The task here is to find the share of Cu replaced by Ag that brings the volume per atom of CuSbS2 (Pnma) to 21.2 Å³, with a tolerance of 0.1 Å³. The answer comes from calculations with PBEsol using VASP 6.6.1. Calculations are available only at the following settings: 0, 25, 50, 75 and 100 %.

We start at 100 % and obtain 22.6 Å³. Since the first run already sat at one end of the range of settings and its value was too high, the remaining candidates all lie on one side of it. Of these, 75 % comes next, and it gives 21.9 Å³.

A linear estimate from the last two runs puts the target at about 50 %. The nearest setting we can use is 50 %, and it gives 21.2 Å³. The search therefore ends after three runs, since the result is within the tolerance.